This section searches 11 crystals that contain bismuth for an effective hole mass of 0.874 mₑ, with a tolerance of 0.060 mₑ. Each candidate is calculated in turn with GLLB-SC using GPAW. The crystal structures used in these calculations had previously been relaxed with PBE.

Earlier calculations provide the minimum direct gap for all candidates. These values are collected below.

| candidate | minimum direct gap (eV) |
|---|---|
| NaZrTiBiO6 (Cm) | 4.974 |
| CuBiS2 (Pnma) | 1.552 |
| Ag6BiSbSe6 (R3) | 1.954 |
| BaSrMg4Bi4 (P-3m1) | 1.317 |
| Na2Bi2TeS3 (Cm) | 2.415 |
| Ti3Bi4O12 (C2/m) | 4.154 |
| AlBiO3 (R3m) | 5.086 |
| Ca2Mg4Bi3Sb (Cm) | 1.665 |
| BiVO4 (I4_1/amd) | 3.884 |
| BiSbSe3 (Cc) | 1.823 |
| Li3Bi (P6_3/mmc) | 1.613 |

Among crystals that contain bismuth, a larger minimum direct gap mostly goes with a larger effective hole mass, according to earlier results. The search makes use of this.

1. The search starts with Na2Bi2TeS3, whose effective hole mass comes out as 0.798 mₑ.
2. Too low a value calls for a larger minimum direct gap, so BiVO4 (3.884 eV) follows. It gives 0.884 mₑ.

With a value of 0.884 mₑ, BiVO4 meets the target of 0.874 mₑ. The search took two runs.